Required pressure for a given mean nearest-neighbour distance of MgCl2 (R-3m)

The question is at which pressure the mean nearest-neighbour distance of MgCl2 (R-3m) reaches 2.4481 Å, within 0.0020 Å. I answer it with LDA calculations in Quantum ESPRESSO. The settings open to me are 0, 1, 2 and 4 GPa. Nothing in between can be run.

My first setting was 4 GPa, which gives 2.4297 Å. The value so far is too low. Since pressure usually brings the atoms closer together, I moved to 1 GPa, which gave 2.4577 Å. The straight line through the last two results meets the target at about 2.0 GPa. At 2 GPa, the closest setting, the result is 2.4476 Å. That is within tolerance, so I stopped there.